Picking one of the crystals that contain tin by its band gap

The task: among 12 crystals that contain tin, find one whose band gap is 4.9 eV, within 0.1 eV. We run HSE06 in VASP for one crystal at a time. Earlier calculations give the formation energy of each candidate. Here they are.

```
candidate	formation energy (eV/atom)
Sn2PbSe3 (P-3m1)	-0.4634
Sr2TiSnO6 (Fm-3m)	-2.8038
Nb6AlSn (Pm-3)	-0.2596
MgIn2SnAs4 (Aem2)	-0.3793
ZnBeGeSnP4 (Ama2)	-0.2253
SiSn (P-3m1)	0.1351
CdSnO3 (R3c)	-1.4671
Be2SiSnSb2As2 (P1)	-0.1207
Zn3Sn (Cu3Au type)	0.1415
Sn4S7O (R3m)	-0.5152
Cd2Ag4GeSnS8 (Pm)	-0.4385
CaSn2O5 (C2/c)	-2.0014
```

Among crystals that contain tin, a higher formation energy mostly goes with a smaller band gap, according to earlier results. That helps us pick the next candidate.

1. First candidate: ZnBeGeSnP4. Its band gap is 0.7 eV.
2. This is too low, so we go to a crystal with a lower formation energy. That is Sr2TiSnO6, with −2.8038 eV/atom. Its result is 4.9 eV.

That is close enough to 4.9 eV. This crystal is the one we wanted.